At which biaxial strain in the (001) plane does the density of LaNbAlPbO6 (F-43m) come to 7.715 g/cm³, within 0.020 g/cm³? This is found out here by a series of calculations with PBE, carried out in the unnamed code. Runs are restricted to a fixed set of settings, namely -4.5, -3, -1.5 and 0 %.

To begin with, a calculation is made at -4.5 %. It gives 7.890 g/cm³.

The result obtained so far is too high. This can be corrected by using the fact that stretching a crystal usually lowers its density. On that basis -3 % is chosen, giving 7.778 g/cm³.

From the last two runs, a straight line gives about -2.2 % for the target. The closest available setting, -1.5 %, is chosen, and 7.669 g/cm³ is found.

The target of 7.715 g/cm³ lies between the results for the neighbouring settings -3 % and -1.5 %, but neither result is within the tolerance. No setting meets the target. The closest is -1.5 %, with 7.669 g/cm³. A straight line between the two results reaches the target at about -2.1 %.